### Minimum direct gap across crystals that contain tellurium: locating a target value

The question is which of 9 crystals that contain tellurium has a minimum direct gap of 0.8 eV, within 0.1 eV. The minimum direct gap is calculated with PBE in VASP 6.6.1, one candidate at a time.

Values of the formation energy, known from earlier calculations, are given for each candidate in the table below.

```
candidate             formation energy (eV/atom)
Zn4Te2SeS (Pm)                            -0.557
MgPb2TeSe2 (Immm)                         -0.659
RbCuTe (P4/nmm)                           -0.486
Mg2ZnCdTe4 (Cm)                           -0.654
Zn2BeCdTe2Se2 (Cmm2)                      -0.515
Pb4Te2SeS (Pmm2)                          -0.458
NaInTe2 (I4/mcm)                          -0.577
MgZn2Cd2Te5 (R3m)                         -0.526
Mg2Zn2TeSeS2 (P1)                         -0.932
```

The choice is guided by earlier results for crystals that contain tellurium: in these, a higher formation energy mostly comes with a smaller minimum direct gap.

1. Calculation starts with Pb4Te2SeS, whose minimum direct gap comes out at 0.5 eV.
2. The next candidate, NaInTe2, has a lower formation energy of -0.577 eV/atom, chosen because the last result was too low. Its result is 0.7 eV.

This crystal meets the target of 0.8 eV, so the search ends after two runs.